Suppose we need the mean nearest-neighbour distance of Ti2N (rutile) to be 1.9925 Å, to within 0.0030 Å. At which biaxial strain in the (001) plane does that happen? Calculations with LDA in VASP can tell us. For this question, the allowed settings are -2.4, -1.6, -0.8 and 0 %. A run at any other setting is not possible.

At 0 %, the first run comes out at 2.0449 Å.

So far the value is too high. Since stretching a crystal usually moves its atoms apart, the next setting should lie on the side this points to, so we try -0.8 %. It gives 2.0277 Å.

From the last two runs, a linear estimate puts the target at roughly -2.44 %. We take -2.4 %, the nearest available setting, and obtain 1.9945 Å.

Since this lies within the tolerance, no further runs are needed.